This section searches 11 crystals that contain cadmium for a mean nearest-neighbour distance of 1.666 Å, with a tolerance of 0.070 Å. The mean nearest-neighbour distance is calculated for each candidate in turn, with AM05 in SIESTA 5.4.2.

Below, each candidate is listed with its mean atomic mass, which is known beforehand.

| candidate | structure | mean atomic mass (u) |
|---|---|---|
| Cd2NF | R-3m | 64.5 |
| MgCd | Pmma | 68.4 |
| CdS | P6_3mc | 72.2 |
| Cd3TeSeS | Cm | 96.0 |
| NbVZnCdO7 | P1 | 39.4 |
| BeCdO2 | P3m1 | 38.4 |
| SrCd | CsCl type | 100.0 |
| Al6Cd4SO12 | I-43m | 36.3 |
| CdSO4 | Pmn2_1 | 34.7 |
| Cd2CuAuPb2 | F222 | 150.0 |
| BaCd | CsCl type | 124.9 |

For crystals that contain cadmium, earlier results suggest that the mean nearest-neighbour distance is mostly larger where the mean atomic mass is higher. The choice of candidates follows this trend.

1. The first candidate is CdS, with a mean nearest-neighbour distance of 2.522 Å.
2. Since the value is too high, the search turns to a lower mean atomic mass, choosing CdSO4 (34.7 u). It gives 1.630 Å.

That matches the target of 1.666 Å, and the search stops with this crystal.